## Formation energy among crystals of space group Pmm2 that contain carbon

The aim is to identify, among 10 crystals of space group Pmm2 that contain carbon, a crystal whose formation energy is 0.6312 eV/atom within 0.0400 eV/atom. Calculations with PBE in VASP 6.6.1 are performed on one candidate at a time.

Previous calculations have established the volume per atom of each candidate, and these values are summarized in the table.

```
candidate   volume per atom (Å³)
HfSiSnC                    18.51
ZrSi5Ge2C4                 14.52
WMo3C4                     10.45
TaVCN                      10.17
Si3Ge2SnC2                 16.86
GeSn2C                     22.50
Hf2Ti2CN3                  10.91
NbWC2                      11.06
TiCdSeC                    20.18
Ta2SiC                     14.58
```

In crystals of space group Pmm2 that contain carbon, a larger volume per atom has usually been associated with a higher formation energy. This observation, limited to crystals of space group Pmm2 that contain carbon, guides the order in which candidates are examined.

The search begins with Ta2SiC, for which the calculation gives -0.1747 eV/atom.

This result is too low, so a crystal with a larger volume per atom is taken next: TiCdSeC, whose volume per atom is 20.18 Å³. It gives -0.0997 eV/atom.

Since the value falls short of the target, the search turns to a crystal with a larger volume per atom, namely GeSn2C (22.50 Å³). The result is 0.6101 eV/atom.

This crystal thus satisfies the condition of the search, which ends here.